The question is which of 9 crystals that contain iridium has a linear thermal expansion coefficient at 300 K of 7.8 ×10⁻⁶/K, within 0.2 ×10⁻⁶/K. We calculate the linear thermal expansion coefficient at 300 K with PET-OMAD-S in UPET, one candidate at a time. For each candidate, the shear modulus is known from previous calculations, as listed below.

| candidate | shear modulus (GPa) |
|---|---|
| VIr3 (Cu3Au type) | 213 |
| IrSn2 (fluorite) | 35 |
| TiAlCuIr (F-43m) | 47 |
| TiIr3 (Cu3Au type) | 182 |
| TiZnIr2 (P4/mmm) | 71 |
| NbRhIr2 (P4/mmm) | 174 |
| AlCuIr2 (P4/mmm) | 100 |
| Sc3Ag2Ir (P-3m1) | 43 |
| GaIr (CsCl type) | 72 |

Earlier results for crystals that contain iridium show that those with a higher shear modulus mostly have a smaller linear thermal expansion coefficient at 300 K. We use this to guide the choice of candidates. Our first calculation was for VIr3. Its linear thermal expansion coefficient at 300 K is 7.2 ×10⁻⁶/K. Since the value is too low, we picked TiIr3, which has a lower shear modulus of 182 GPa. The result is 7.8 ×10⁻⁶/K. The result lies close enough to 7.8 ×10⁻⁶/K, which makes this crystal the one we wanted. The search ended after two runs.